Screening crystals that contain fluorine for a target band gap

Which of 12 crystals that contain fluorine has a band gap of 4.614 eV, within 0.100 eV? The band gap is calculated with WC in ABINIT 10.8.3, one candidate at a time. The structures used here are those relaxed with PBEsol.

The mean atomic mass of each candidate is already known:

| candidate | structure | mean atomic mass (u) |
|---|---|---|
| K2GeF6 | P-3m1 | 29 |
| Ba2SrF6 | P-3m1 | 53 |
| RbLiMgF4 | P4/mmm | 28 |
| CsBrF | I4/mmm | 77 |
| Rb2GeF6 | P-3m1 | 40 |
| LuF3 | ReO3 type | 58 |
| LuYF6 | Fm-3m | 47 |
| YF3 | ReO3 type | 36 |
| SrPb2F6 | P-3m1 | 68 |
| BaSrPbF6 | P3m1 | 61 |
| Cs2TiF6 | P-3m1 | 48 |
| Cs2IF | P4/mbm | 103 |

Among crystals that contain fluorine, those with a higher mean atomic mass have mostly had a smaller band gap in earlier results, and the choice of candidates follows this.

1. First candidate: RbLiMgF4, giving 5.638 eV.
2. The result is too high, so Rb2GeF6 follows, with a higher mean atomic mass of 40 u. It yields 6.070 eV.
3. The result for Rb2GeF6 goes the wrong way, showing that mean atomic mass is not all that counts. The search continues. Since the value is too high, the search moves to a higher mean atomic mass: BaSrPbF6 (61 u), giving 4.843 eV.
4. The last two results, joined by a straight line, reach the target at a mean atomic mass of about 65 u. Of the remaining crystals, SrPb2F6 with 68 u is closest. It gives 4.674 eV.

This crystal meets the target 4.614 eV within the tolerance and ends the search after four runs.